## Which of the crystals with the Heusler structure has the wanted elastic constant C11

The task is to find a crystal with an elastic constant C11 of 127 GPa, within 10 GPa, among 10 crystals with the Heusler structure. Each candidate is calculated separately with PBE in SIESTA. The following table gives the mean nearest-neighbour distance of the candidates. The values come from earlier calculations.

| candidate | mean nearest-neighbour distance (Å) |
|---|---|
| Zn2AgAu | 2.73 |
| ZrAlCu2 | 2.70 |
| Li2LaGa | 2.99 |
| TiNbRu2 | 2.72 |
| Li2LaCd | 3.12 |
| Li2LaSn | 3.06 |
| TaAlRu2 | 2.68 |
| Ni2AuSn | 2.70 |
| NaGa2Cd | 3.02 |
| LiZn2Au | 2.67 |

Among crystals with the Heusler structure, a larger mean nearest-neighbour distance has in earlier results mostly gone together with a lower elastic constant C11. The search draws on this tendency.

For Li2LaGa, the first candidate, the calculation yields 69 GPa. Too low a result points to a crystal with a smaller mean nearest-neighbour distance. The choice is Zn2AgAu, with 2.73 Å. It yields 130 GPa. This value is close enough to the target of 127 GPa. The search among the crystals ends here.